There are 16 candidates, all of them crystals of the Cu3Au type that contain zinc. We want one with an elastic constant C11 of 158.25 GPa, accurate to 6.00 GPa. The calculations use PBEsol, run in VASP.

Earlier calculations give the formation energy of each candidate. The table below lists these values.

| candidate | formation energy (eV/atom) |
|---|---|
| MnZn3 | -0.016 |
| NaZn3 | 0.167 |
| TaZn3 | -0.081 |
| VZn3 | -0.063 |
| NbZn3 | -0.174 |
| Zn3Ni | -0.170 |
| ZnAu3 | -0.130 |
| Zn3Sn | 0.129 |
| ZnAg3 | -0.035 |
| Zn3Sb | 0.185 |
| Zn3Au | -0.127 |
| ZnFe3 | 0.041 |
| ZrZn3 | -0.265 |
| Sc3Zn | -0.109 |
| HfZn3 | -0.202 |
| ZnPt3 | -0.318 |

Earlier results for crystals of the Cu3Au type that contain zinc show a trend. Those with a higher formation energy mostly have a lower elastic constant C11. We use this to guide the choice.

The first candidate is TaZn3. Its elastic constant C11 comes out as 225.41 GPa. We are above the target. We therefore move to a higher formation energy. The candidate ZnFe3 has 0.041 eV/atom and gives 162.08 GPa. The result agrees with the target 158.25 GPa within the tolerance. The search ends with this crystal after two runs.